### The mean nearest-neighbour distance of Mg2Zn3O5 (R3m) as a function of pressure

The aim is to find the pressure that brings the mean nearest-neighbour distance of Mg2Zn3O5 (R3m) to 1.9886 Å within 0.0020 Å, using PBE calculations performed in VASP 6.6.1. The available runs are restricted to the settings 0, 2, 4, 6 and 8 GPa.

Starting at 0 GPa, the calculation returns 1.9937 Å. It is known that pressure usually brings the atoms closer together. With the present value too high, the appropriate next setting is 4 GPa, and it gives 1.9736 Å. The results at 0 GPa and 4 GPa enclose the target. A run at the intermediate setting 2 GPa gives 1.9833 Å. No setting meets the tolerance. The target of 1.9886 Å lies between the results for the neighbouring settings 0 GPa and 2 GPa, but neither is close enough. The nearer of the two is 0 GPa, with 1.9937 Å. Linear interpolation between the two results reaches the target at about 1.0 GPa.